The question: at which biaxial strain in the (001) plane does the band gap of SnO2 (rutile) reach 1.675 eV, within 0.020 eV? Calculations with r2SCAN in the unnamed code answer it. Only the settings -1.6, -0.8, 0, +0.8 and +1.6 % are open to us.

We begin at 0 %. The result is 1.768 eV. We are above the target. To learn the direction, a second run is needed. At +1.6 % it gives 1.613 eV. Fitting a straight line to the last two runs gives about +0.96 %. So the next run is at +0.8 %. It gives 1.688 eV. That result is close enough to the target of 1.675 eV. The search stops here.